Which of 12 crystals of two elements has a minimum direct gap of 1.97 eV, within 0.20 eV? Candidates are calculated one at a time with TASK in GPAW. Structure relaxation had been done separately with r2SCAN+D3(BJ).

The mean atomic mass is available for all candidates and appears in the following table.

```
candidate	mean atomic mass (u)
ZnTe (R-3m)	96.49
As2S3 (P2_1/c)	49.20
AuCl3 (P2_1/c)	75.83
HgS (P3_221)	116.33
SnS2 (CdI2 type)	60.94
GaSe (C2/m)	74.35
Bi2S3 (Pnnm)	102.83
BeSe (P-3m1)	43.99
MgTe (R-3m)	75.95
SeI2 (rutile)	110.92
BeS (P-3m1)	20.54
HgTe (P3_221)	164.09
```

For crystals of two elements, earlier results link the mean atomic mass to the minimum direct gap. Those with a higher mean atomic mass mostly have a smaller minimum direct gap. The search makes use of this trend.

For Bi2S3, the first candidate, the minimum direct gap is 1.38 eV.

This result is too low, so the next candidate should have a lower mean atomic mass. It is ZnTe, with a mean atomic mass of 96.49 u, and gives 1.85 eV.

The result agrees with the target of 1.97 eV within the tolerance. This crystal is the one looked for.